## Searching crystals of four elements for a wanted band gap

Our candidates are 10 crystals of four elements. The goal is a band gap of 4.081 eV, within 0.200 eV. Each calculation uses r2SCAN+rVV10 in the unnamed code and covers one crystal.

The mean atomic mass is already known for every candidate. Here it is:

```
candidate           mean atomic mass (u)
RbKNb2O6 (I4mm)                       41
Ti4ZnPbN2 (P-6m2)                     62
SrZrAl2O6 (R32)                       33
CaZrAl2O6 (R32)                       28
BaTi2PbO6 (Pmm2)                      54
MgZn2Sn5O8 (Pmm2)                     55
La2ScInO6 (C2/m)                      53
Si3Ge2Sn3C4 (P3m1)                    53
TiAlCoRu (F-43m)                      59
ZnGe4PbN2 (P-6m2)                     74
```

To choose, we use what earlier results show for crystals of four elements. Those with a higher mean atomic mass mostly have a smaller band gap.

First candidate: TiAlCoRu. Its band gap is 0.161 eV. This is too low, so we go to a crystal with a lower mean atomic mass. That is CaZrAl2O6, with 28 u. Its result is 4.224 eV. Target met: CaZrAl2O6 comes out at 4.224 eV. In total we made two runs.